We look among 12 crystals that contain silicon for one with a Debye temperature of 221.5 K, within 10.0 K. The Debye temperature is calculated with PET-OMat-S in UPET, one candidate after another. For every candidate we already know the mean atomic mass, as given in the following table.

```
candidate    structure  mean atomic mass (u)
Si3Ge              R3m                  39.2
PdPtSiGe          P2_1                 100.6
ZrTiNiSi3         Amm2                  47.0
NbPtSi2         P4/mmm                  86.0
NiPd3Pt2Si3         Pm                  94.7
ScNbSi2           Amm2                  48.5
La3InSi          Pm-3m                 111.9
ZrPdSi2         Pmc2_1                  63.5
Si5SnN8           R-3m                  26.5
Pd2SiGe         P2_1/m                  78.4
V2NiMoSi2          R3m                  52.1
Ni8Si5Ge3           Pm                  51.7
```

Among crystals that contain silicon, a higher mean atomic mass mostly goes with a lower Debye temperature, as earlier results show. This tells us which candidates to try first. The search opens with PdPtSiGe, which gives 261.4 K. We are above the target, so a crystal with a higher mean atomic mass comes next. For La3InSi, with 111.9 u, the value is 215.8 K. The result agrees with the target within the tolerance, so the search ends with this crystal.